Finding the biaxial strain in the (0001) plane that gives Pt2SnS6 (P-31m) a chosen strain normal to the plane

At what biaxial strain in the (0001) plane does Pt2SnS6 (P-31m) reach a strain normal to the plane of 2.661 %, to within 0.300 %? Calculations with PBE+D3(BJ) in GPAW answer this. Only the settings -2, -1, +1 and +2 % are available for runs.

The first run, at +2 %, gives -3.011 %.
The current value is too low. It is known that a crystal that is stretched in a plane usually gets thinner across it, so -1 % is the sensible next step. The run at -1 % gives 1.449 %.
A straight line through the last two runs reaches the target at about -1.8 %. The nearest available setting is -2 %, which gives 2.863 %.
That is close enough to the target of 2.661 %, and the search stops after three runs.